### Finding a crystal with a set density among crystals of space group I4/mmm

Which of 14 crystals of space group I4/mmm has a density of 5.970 g/cm³, within 0.300 g/cm³? I calculate the density one candidate at a time with PBEsol in GPAW 26.7.0.

Below, I list the known mean atomic mass of every candidate.

| candidate | mean atomic mass (u) |
|---|---|
| MnAu2 | 149.63 |
| HfAl8Co4 | 48.47 |
| PdPb3O4 | 99.00 |
| TiAg3 | 92.87 |
| BaGe4 | 85.57 |
| Ba2PdPbO4 | 81.53 |
| Ag | 107.87 |
| Ca3SeO2 | 38.53 |
| V2Sn | 73.53 |
| CdAg2 | 109.38 |
| SrPd2As2 | 90.06 |
| TlCu2S2 | 79.12 |
| CaN2 | 22.70 |
| CoPt2Si6 | 68.62 |

Guide for the choice: in earlier results for crystals of space group I4/mmm, crystals with a higher mean atomic mass have mostly had a higher density.

Starting with V2Sn, I obtain 7.914 g/cm³. The result is above the target. Next is CoPt2Si6, whose mean atomic mass is lower at 68.62 u. It gives 7.723 g/cm³. Too high. I pick HfAl8Co4, with a lower mean atomic mass of 48.47 u, and get 5.968 g/cm³. This crystal fits the requirement. Search complete.